For SnO2 (rutile), the question is which pressure yields a volume per atom of 12.57 Å³, within 0.04 Å³. The answer is sought through revPBE+D3 calculations performed with SIESTA 5.4.2. The runs were restricted to 0, 4, 8 and 12 GPa, and no other settings can be evaluated.

At 12 GPa, the initial calculation yields 12.06 Å³. At this stage the result is too low. It is known that pressure lowers the volume per atom. The search therefore moves to 8 GPa, where the value is 12.29 Å³. A linear estimate from the last two results places the target near 3.1 GPa. At 4 GPa, the closest setting available, the value is 12.55 Å³. This lies within the tolerance, and the search ends here.